The task is to find, among 12 crystals that contain aluminium, one with a minimum direct gap of 1.957 eV, give or take 0.050 eV. Candidates are calculated one by one with r2SCAN+D3(BJ)-ATM in the unnamed code. Here are the candidates alongside their mean nearest-neighbour distance, as found in earlier calculations.

<table>
<tr><th>candidate</th><th>structure</th><th>mean nearest-neighbour distance (Å)</th></tr>
<tr><td>Al2Ga2InAs5</td><td>Imm2</td><td>2.469</td></tr>
<tr><td>Al2GaAs3</td><td>P3m1</td><td>2.447</td></tr>
<tr><td>Al3AsP2</td><td>Imm2</td><td>2.377</td></tr>
<tr><td>Li3AlGa2S6</td><td>C2</td><td>2.320</td></tr>
<tr><td>AlCdNO</td><td>Pmc2_1</td><td>1.916</td></tr>
<tr><td>AlInCdO4</td><td>R3m</td><td>1.990</td></tr>
<tr><td>Ba2TaAlO6</td><td>P4/mmm</td><td>2.129</td></tr>
<tr><td>AlGaO3</td><td>C2/m</td><td>1.798</td></tr>
<tr><td>Al2GaIn2Sb5</td><td>R3m</td><td>2.687</td></tr>
<tr><td>Al2SbAs</td><td>P3m1</td><td>2.516</td></tr>
<tr><td>Al2Ga2InP5</td><td>Imm2</td><td>2.380</td></tr>
<tr><td>Al2InAsP2</td><td>P3m1</td><td>2.397</td></tr>
</table>

The choice is guided by what earlier results show for crystals that contain aluminium: those with a larger mean nearest-neighbour distance mostly have a smaller minimum direct gap.

We start with Al2GaAs3, which gives 1.669 eV.

The last result is too low. Going to a smaller mean nearest-neighbour distance means Al2Ga2InP5, with 2.380 Å, and its result is 1.724 eV.

Joining the last two results with a straight line gives a mean nearest-neighbour distance of about 2.096 Å for the target, and among the remaining crystals Ba2TaAlO6 (2.129 Å) lies nearest. Its result is 1.734 eV.

Too low, so we turn to a smaller mean nearest-neighbour distance, choosing AlInCdO4 (1.990 Å), which gives 1.672 eV.

The result for AlInCdO4 moved away from the target, against the rule of thumb, so the mean nearest-neighbour distance is not all that counts. The search goes on. To bring the value up, the next choice has a smaller mean nearest-neighbour distance: AlCdNO, at 1.916 Å, giving 1.958 eV.

That settles it: this is the crystal that meets the target of 1.957 eV.